The question is at which share of Mn replaced by Hf the mean nearest-neighbour distance of Ta3Mn3Sb2 (Pmm2) reaches 2.6335 Å, within 0.0070 Å. It is answered by calculations with SevenNet-l3i5 in SevenNet 0.13.0. At settings other than 0, 33.3, 66.7 and 100 %, no runs could be done.

The first run, at 100 %, gives 2.7862 Å. Since the search began at an end of the range and the result there is too high, only one side of the range is left to examine. The calculation at 33.3 % gives 2.6558 Å. The direction was correct, the step too small. Continuing to 0 % gives 2.6189 Å. No available setting meets the tolerance. The target of 2.6335 Å lies between the results for the neighbouring settings 0 % and 33.3 %, of which 0 % comes closer, at 2.6189 Å. A straight line through the two results reaches the target near 13 %.

For reference, the complete sequence of runs is given below.

| share replaced (%) | mean nearest-neighbour distance (Å) |
|---|---|
| 100 | 2.7862 |
| 33.3 | 2.6558 |
| 0 | 2.6189 |